**Searching crystals that contain yttrium for a chosen formation energy**

Among 10 crystals that contain yttrium, we calculate the formation energy of one candidate at a time with PBE in VASP, looking for one within 0.1000 eV/atom of −0.7499 eV/atom.

We can start from earlier results, which give the following values of mean nearest-neighbour distance for the candidates.

<table>
<tr><th>candidate</th><th>mean nearest-neighbour distance (Å)</th></tr>
<tr><td>Y2ScAlO6 (P4/mmm)</td><td>2.0477</td></tr>
<tr><td>YScTi2O6 (P-3m1)</td><td>2.0429</td></tr>
<tr><td>La2YScO6 (Pm)</td><td>2.1580</td></tr>
<tr><td>La2YGaO6 (R-3)</td><td>2.1234</td></tr>
<tr><td>Y2Mg3P4 (P-43m)</td><td>2.6632</td></tr>
<tr><td>Y3Sc2GaN6 (P3m1)</td><td>2.3212</td></tr>
<tr><td>YSc8InN10 (P-1)</td><td>2.2296</td></tr>
<tr><td>Y2GaSn2Sb (Amm2)</td><td>3.0238</td></tr>
<tr><td>YAlO3 (R-3c)</td><td>1.9755</td></tr>
<tr><td>Y3ZnTlAs2P2 (Cmm2)</td><td>2.6651</td></tr>
</table>

Earlier results for crystals that contain yttrium offer a useful guide: those with a larger mean nearest-neighbour distance mostly have a higher formation energy as well. Y2ScAlO6 goes first, and its formation energy comes out at −3.1057 eV/atom. The value lies below the target. A crystal with a larger mean nearest-neighbour distance should help, so Y3ZnTlAs2P2 (2.6651 Å) is next, giving −0.7949 eV/atom. That settles it: this crystal is the one we were after.